Which of 11 crystals of space group Cm has a bulk modulus of 68.47 GPa, within 3.00 GPa? To find out, we calculate the bulk modulus of one candidate after another with SevenNet-l3i5+D3(BJ) in SevenNet 0.13.0.

The table below gives the formation energy of the candidates, as obtained in earlier calculations.

```
candidate     formation energy (eV/atom)
Y3AlGa2N6                         −1.117
Hg3BiSbS2Cl8                      −0.806
BiSb3Te4S2                        −0.258
AlInO3                            −2.209
HfIn2SiO7                         −2.431
AlInSe3                           −0.627
Zr2Se3S                           −1.393
In6Te3Se2S                        −0.382
Zn3CdHg2Se6                       −0.456
AlInS3                            −0.885
Sc2AlGaS6                         −1.434
```

Earlier results for crystals of space group Cm show that those with a higher formation energy mostly have a lower bulk modulus. This guides the choice of the next candidate.

We start with HfIn2SiO7, which gives 110.13 GPa.

Since the value is too high, the next candidate is Zr2Se3S, with a higher formation energy of −1.393 eV/atom. Its result is 37.73 GPa.

The result lies below the target. We therefore move to a lower formation energy and calculate AlInO3 (−2.209 eV/atom), which yields 113.18 GPa.

To bring the value down, we go to a higher formation energy. The candidate Sc2AlGaS6, at −1.434 eV/atom, gives 67.34 GPa.

This crystal is the one sought, and the search ends with four runs in total.